Calculations with r2SCAN in the unnamed plane-wave code are used to determine the strain along [0001] under uniaxial stress at which the volume per atom of Ga2SbAs (R3m) equals 26.182 Å³, within 0.050 Å³. Calculations can be carried out at the following settings only: 0, +1.5, +3 and +4.5 %.

At 0 %, the calculation yields 25.778 Å³. It is known that stretching a crystal usually gives it more volume. With the current value too low, the setting is therefore moved to +3 %, and 26.293 Å³ is obtained.

As the target lies between the outcomes at 0 % and +3 %, the next run is placed at +1.5 %. This yields 26.033 Å³. No setting meets the tolerance. The neighbouring settings +1.5 % and +3 % give results on either side of 26.182 Å³, and the nearer of them, from +3 %, is 26.293 Å³. Linear interpolation between the two places the target at about +2.4 %.